One at a time, 16 crystals of space group R-3 are calculated with mBJ in VASP 6.6.1 until one shows a band gap of 1.92 eV, within 0.20 eV. The structures used here had been relaxed beforehand with r2SCAN.

The table below lists the mean atomic mass, already known, for each candidate.

| candidate | mean atomic mass (u) |
|---|---|
| WSe3O12 | 38.30 |
| CdSnO3 | 55.82 |
| GaInO3 | 46.51 |
| SiSn3O8 | 42.68 |
| Ba2LaRuO6 | 61.06 |
| LiAsO3 | 25.97 |
| ZrTeH2O6 | 31.68 |
| LuScO3 | 53.58 |
| ZrMnO3 | 38.83 |
| La2TiPbO6 | 62.89 |
| CaHgC2O6 | 36.07 |
| LiSbO3 | 35.34 |
| Mg6WTeO12 | 32.46 |
| CaLa2TiO6 | 46.18 |
| CaZnC2O6 | 22.55 |
| MnGeO3 | 35.11 |

Among crystals of space group R-3, a higher mean atomic mass has mostly gone with a smaller band gap in earlier results, and this guides the search.

To begin with, GaInO3 is calculated and yields 3.75 eV. That is too high, so a crystal with a higher mean atomic mass comes next: Ba2LaRuO6, whose mean atomic mass is 61.06 u. It gives 1.64 eV. Taking a straight line through the last two results, a mean atomic mass of about 59.13 u should meet the target. This makes CdSnO3, at 55.82 u, the next choice, and it gives 3.05 eV. The search ends here without a suitable crystal. Its guiding rule, applied to the results obtained so far, points to a mean atomic mass between 55.82 u and 61.06 u, yet no remaining candidate lies in this interval. Closest was Ba2LaRuO6, with 1.64 eV.